Target: a minimum direct gap of 11.077 eV, within 0.300 eV. Candidates: 12 crystals that contain fluorine. Each is calculated with mBJ in VASP 6.6.1, one at a time. Relaxation of the structures was done earlier with PBEsol, not with the method used here.

For each candidate, the mean atomic mass is known in advance. The values are:

| candidate | structure | mean atomic mass (u) |
|---|---|---|
| NaF | rock salt | 21.0 |
| KHClF | Ima2 | 23.6 |
| CsHClF | Ima2 | 47.1 |
| GaF3 | R-3c | 31.7 |
| K2NaBiF6 | P4/mmm | 42.4 |
| IrF3 | R-3c | 62.3 |
| NiF2 | rutile | 32.2 |
| RbLiF2 | C2/c | 32.6 |
| LiF | rock salt | 13.0 |
| CaF2 | fluorite | 26.0 |
| Al2InF9 | P4/mmm | 28.3 |
| BaIF | P4/nmm | 94.4 |

The choice is guided by earlier results for crystals that contain fluorine. In these, the minimum direct gap is mostly smaller where the mean atomic mass is higher.

1. First candidate: NiF2. Result: 6.347 eV.
2. This is too low. A crystal with a lower mean atomic mass is next: LiF, with 13.0 u. It gives 12.700 eV.
3. The linear estimate for the mean atomic mass is about 17.9 u. NaF comes closest among the remaining candidates, at 21.0 u. Result: 11.105 eV.

This meets the target of 11.077 eV. The search ends here.